Using Quantum ESPRESSO with PBEsol, we calculate the density of 15 crystals of space group Cmmm one at a time, until one reaches 4.8 g/cm³ within 0.3 g/cm³. The table below lists the mean atomic mass of each candidate, which is already known.

| candidate | mean atomic mass (u) |
|---|---|
| ZrSiO4 | 30.6 |
| CrNiF4 | 31.1 |
| KLiTa2O6 | 50.4 |
| Ca3MgO4 | 26.1 |
| Al4NiCuIr2 | 76.8 |
| Sc3InN4 | 38.2 |
| MnFeNiPt | 91.1 |
| GaAg | 88.8 |
| AgPd3 | 106.8 |
| TaNb2N3 | 68.1 |
| Ta3WO8 | 71.2 |
| W2SiGeO8 | 49.7 |
| VGeO4 | 31.3 |
| Na2YSe2F | 52.0 |
| VSeO | 48.6 |

The choice is guided by what earlier results show for crystals of space group Cmmm. Within this group, a higher mean atomic mass mostly comes with a higher density.

Our starting candidate is VGeO4. Its density turns out to be 5.4 g/cm³. We are above the target, and a crystal with a lower mean atomic mass comes next: Ca3MgO4, at 26.1 u. Its result is 3.4 g/cm³. From a linear estimate based on the last two runs, the target should lie at a mean atomic mass near 29.7 u. The closest candidate left is ZrSiO4, with 30.6 u. Its result is 4.9 g/cm³. This is close enough to the target, so we have found the crystal in question.